**The pressure at which Ca2SbPO6 (Fm-3m) reaches a given lattice parameter a**

We seek the pressure at which Ca2SbPO6 (Fm-3m) has a lattice parameter a of 7.87 Å, to within 0.01 Å, and determine it with PBE calculations in Quantum ESPRESSO 7.5. We are restricted to the settings 0, 4, 8 and 12 GPa, since these are the only ones for which calculations can be run.

The search starts at 8 GPa, where the calculation gives 7.74 Å.

It helps here to recall that pressure usually shortens the lattice parameters. The value obtained so far is too low, so the next run uses 4 GPa, on the side this indicates, and yields 7.80 Å.

A linear estimate from the last two runs places the target near -0.7 GPa. We take the nearest available setting, 0 GPa, and obtain 7.87 Å.

This lies within the tolerance of the target, so the search ends after three runs.